## Selecting from crystals of space group Pm-3m by maximum zone-centre phonon frequency without LO shift

Among 8 crystals of space group Pm-3m, I searched for one whose maximum zone-centre phonon frequency without LO shift is 546 cm⁻¹ to within 10 cm⁻¹. Each candidate was calculated separately with PBE in SIESTA.

I start from the mean nearest-neighbour distance of the candidates, which earlier calculations have already determined. The values are listed below.

| candidate | mean nearest-neighbour distance (Å) |
|---|---|
| Ca3PbO | 2.6407 |
| Cr3GaN | 2.0710 |
| Cd3SiO | 2.4935 |
| ScGa3N4 | 2.1869 |
| Cu4Br3Cl | 2.6864 |
| ScRu3C | 2.2101 |
| Mg3ZnS4 | 2.6121 |
| ZrRu3C | 2.2201 |

To choose among the candidates, I rely on earlier results for crystals of space group Pm-3m, which show that those with a larger mean nearest-neighbour distance mostly have a lower maximum zone-centre phonon frequency without LO shift.

I began with Cu4Br3Cl, whose maximum zone-centre phonon frequency without LO shift I calculated as 141 cm⁻¹.

Since the value falls short of the target, I took Cr3GaN, whose mean nearest-neighbour distance is smaller at 2.0710 Å. The result was 661 cm⁻¹.

A straight line through the last two results puts the target at a mean nearest-neighbour distance of about 2.2071 Å. Of the remaining candidates, ScRu3C comes nearest (2.2101 Å), and it gave 542 cm⁻¹.

This is the crystal the search was meant to find, and no further candidates need checking.